**Adjustment of strain along [11-20] under uniaxial stress to meet a mean nearest-neighbour distance specification for ScAlN2 (R-3m)**

The task is to locate the strain along [11-20] under uniaxial stress at which ScAlN2 (R-3m) reaches a mean nearest-neighbour distance of 2.098 Å, with a tolerance of 0.002 Å. Calculations were done with PET-OMat-S in UPET. Only the following settings can be checked: 0, +1, +2 and +3 %.

At +3 %, the starting point, the result is 2.086 Å. The first run used the setting at one end of the range, and its value came out too low. Only settings on one side remain, so +1 % is next. It gives 2.112 Å. A straight line through the last two runs reaches the target at about +2.1 %. The nearest available setting is +2 %, which gives 2.099 Å. That is within tolerance of the target, so the search stops here.